The aim is to find, by calculation with PBE in VASP 6.6.1, the pressure for which the change in volume per atom of Zr3Hf2O10 (R-3m) equals -3.1 % within 0.1 %. Calculations are available at 2, 4, 6 and 8 GPa and at no other settings.

At 6 GPa, the starting point, the result is -2.3 %. The value exceeds the target, but one run alone does not reveal which way the setting should change. A second run at 2 GPa gives -0.8 %.

Drawing a straight line through the two latest points, one expects the target at roughly 8.1 GPa. At 8 GPa, the nearest setting available, the calculation gives -3.0 %. This lies within the tolerance of the target, and the search ends after three runs.